In this protocol the ionisation energy of 8 films with (10-10) faces that contain oxygen is calculated one crystal after the other with PBE in GPAW until one of them reaches 5.824 eV within 0.080 eV. All calculations start from crystal structures that had been relaxed beforehand with PBEsol. The starting point is the band gap of the candidates, taken from earlier calculations and given in the following table.

```
candidate,crystal structure,film,band gap (eV)
Mg2ZnO3(10-10),P-3m1,5.2 Å,1.30
BeO(10-10),wurtzite,9.3 Å,6.47
SnO2(10-10),P3_121,10.6 Å,1.33
ScGa2InO6(10-10),P-3m1,11.5 Å,1.89
Zn3Te2O(10-10),–,"11 Å, O at the surface",0.67
ZnO(10-10),wurtzite,11.2 Å,0.91
SiO2(10-10),P3_121,10.0 Å,4.02
WTeO6(10-10),R-3,5.9 Å,1.79
```

Since earlier results for films with (10-10) faces that contain oxygen show a higher ionisation energy mostly accompanying a larger band gap, this relation serves as a guide in the search. As the first candidate we take Zn3Te2O(10-10). Its ionisation energy comes out at 5.001 eV. The result is below the target, so we continue with ScGa2InO6(10-10), a candidate with a larger band gap (1.89 eV), and obtain 6.466 eV. By a straight line through the last two results, the target lies near a band gap of 1.36 eV. SnO2(10-10) comes closest among the rest (1.33 eV) and gives 7.625 eV. The result for SnO2(10-10) moved away from the target, contrary to the rule of thumb, so the band gap is evidently not the only factor. The search continues nonetheless. Because the last result is too high, we move to ZnO(10-10), whose band gap of 0.91 eV is smaller. The calculation yields 5.778 eV. That agrees with the target of 5.824 eV closely enough, so this is the crystal in question, and the search stops.